# Finding the biaxial strain in the (0001) plane that gives ScInO3 (R32) a target band gap

For ScInO3 (R32), the biaxial strain in the (0001) plane is varied until the band gap reaches 4.72 eV within 0.02 eV. Each run is an mBJ calculation in VASP 6.6.1. These calculations start from structures that had already been relaxed with PBEsol. Results are available for 0, +1, +2 and +3 %, and nowhere in between.

Starting at 0 % gives a value of 4.88 eV.

A first run at the edge of the range gave a value that was too high. Because settings remain on one side only, +1 % is tried next. It gives 4.73 eV. That is within the tolerance. The setting sought is +1 %, with 4.73 eV, found after two runs.